**Matching a target mean nearest-neighbour distance within crystals that contain phosphorus**

Target: a mean nearest-neighbour distance of 2.2124 Å, within 0.0400 Å. Candidates: 10 crystals that contain phosphorus. Each is calculated in turn with PBEsol in VASP. Known mean atomic masses of the candidates:

| candidate | mean atomic mass (u) |
|---|---|
| Al2InP2N (I-4m2) | 40.79 |
| CaPb2SbP (P3m1) | 121.44 |
| Ga4Bi2SbP (I-42m) | 106.20 |
| AlGa2P3 (Cmc2_1) | 43.23 |
| Ba3P2O8 (R-3m) | 46.30 |
| Sr2AuP (Heusler) | 100.80 |
| Ta4NbP5 (P-6m2) | 97.16 |
| In3AsPN (P3m1) | 77.39 |
| Y2VPO8 (I-4m2) | 32.31 |
| HfNbPC (P4/mmm) | 78.60 |

For crystals that contain phosphorus, earlier results link the mean atomic mass to the mean nearest-neighbour distance. A higher mean atomic mass mostly means a larger mean nearest-neighbour distance. Candidates are chosen accordingly.

The first calculation is for Ta4NbP5. The result is 2.5196 Å. Since the value is too high, HfNbPC follows. Its mean atomic mass of 78.60 u is lower. The calculation gives 2.4133 Å. A linear estimate from the last two results gives a mean atomic mass of about 43.52 u. The closest remaining candidate is AlGa2P3, with 43.23 u. Its result is 2.3542 Å. The last result is too high. A crystal with a lower mean atomic mass is next. This is Y2VPO8, with a mean atomic mass of 32.31 u. It gives 1.7410 Å. Linear estimate: mean atomic mass of about 40.70 u. Nearest remaining candidate: Al2InP2N, at 40.79 u. Result: 2.2009 Å. The condition is fulfilled by this crystal. No further candidates are examined.